# Finding a match in band gap among crystals of space group Amm2 that contain phosphorus

The goal is to find, among 13 crystals of space group Amm2 that contain phosphorus, a crystal whose band gap is 1.01 eV to within 0.06 eV. The band gap was computed with PBE in the unnamed plane-wave code, candidate by candidate. Here are the candidates with their known mean atomic mass:

```
candidate	mean atomic mass (u)
Al4SbAs2P	51.31
AlGaIn2P4	56.28
Al2B2AsP3	30.43
GaInP2	61.62
AlGa3P4	45.01
Al4SbAsP2	45.82
In4SbAs2P	95.23
In3BP3N	57.77
Al2Ga2AsP3	45.16
Sr4In2PN	78.14
In4SbAsP2	89.74
AlIn3P4	61.92
Al2Sb2AsP3	58.17
```

Looking at earlier results for crystals of space group Amm2 that contain phosphorus, those with a higher mean atomic mass tend to have a smaller band gap. I used that to pick candidates.

The first candidate is Sr4In2PN, and its band gap comes out at 0.00 eV. The value falls short, so the search moves to a lower mean atomic mass. AlGa3P4, with 45.01 u, comes out at 1.55 eV. A straight-line fit to the last two points suggests a mean atomic mass of about 56.55 u. That makes AlGaIn2P4 (56.28 u) the best remaining pick, and it comes out at 0.99 eV. AlGaIn2P4 meets the target with 0.99 eV, against 1.01 eV, after three runs.